Among 15 crystals that contain hafnium, one with a formation energy of −1.698 eV/atom, within 0.060 eV/atom, was sought. The formation energy was calculated for one candidate at a time with UPET at the PET-OMAD-S level.

Values of volume per atom from earlier calculations are collected below for all candidates.

```
candidate,volume per atom (Å³)
Zr2HfN3 (Cmcm),11.64
ZrHfV4 (Cm),15.79
HfGe2 (Fddd),17.27
Hf5Nb2N7 (C2/m),11.16
Hf2CN (R-3m),11.81
Hf3Ti2NbN6 (C2/m),10.60
Hf2TiCN2 (P3m1),10.99
HfTa4WC6 (P3m1),11.01
HfTiC2 (P4/mmm),11.18
Hf2SiC (P4/mmm),15.46
Zr2Hf2Ti3N7 (R3m),10.61
HfTa3Si8 (Amm2),14.90
HfVSi (P4/nmm),15.57
HfTiSi4N8 (Pm),11.82
HfN (rock salt),11.37
```

For crystals that contain hafnium, it was found earlier that the formation energy is mostly higher where the volume per atom is larger. This trend is used in selecting candidates. The search was started with Hf3Ti2NbN6. Its formation energy was found to be −1.809 eV/atom. A result below the target was obtained, so Hf2TiCN2 was selected, having a larger volume per atom of 10.99 Å³. The calculation gave −1.660 eV/atom. This crystal meets the tolerance and is recorded as the result of the search, which required two runs.